We looked for a density of 7.499 g/cm³, within 0.100 g/cm³, among 10 crystals that contain oxygen. One candidate at a time was calculated with PBEsol in VASP. Each candidate is listed below with its known mean atomic mass.

| candidate | mean atomic mass (u) |
|---|---|
| Gd2MoSiO8 (I-4) | 47 |
| MgZn2GaInO6 (Pm) | 40 |
| LaAlO3 (C2/m) | 43 |
| La4Pd3O10 (I4/mmm) | 61 |
| Sc2Al3InCu3O12 (Cm) | 32 |
| RuPbSeO3 (Amm2) | 73 |
| NbGaSe2O2 (Cmmm) | 59 |
| Zr3HfO8 (Cm) | 48 |
| K2ZnCdO3 (P2_1) | 43 |
| BeO (rock salt) | 13 |

In earlier results for crystals that contain oxygen, crystals whose mean atomic mass is higher mostly have a higher density. We rely on this trend when selecting candidates. LaAlO3 was calculated first and gave a density of 5.057 g/cm³. Since the value was below the target, we chose a crystal with a higher mean atomic mass. The choice was La4Pd3O10, at 61 u, which gave 7.665 g/cm³. A straight line through the last two results puts the target at a mean atomic mass of about 60 u. Of the remaining candidates, NbGaSe2O2 comes nearest, at 59 u, and it gave 6.005 g/cm³. The search ended without a match. Given the results so far and the rule that guided the search, the wanted crystal should have a mean atomic mass between 59 u and 61 u. None of the untried candidates falls within this interval. The closest result was that of La4Pd3O10, at 7.665 g/cm³.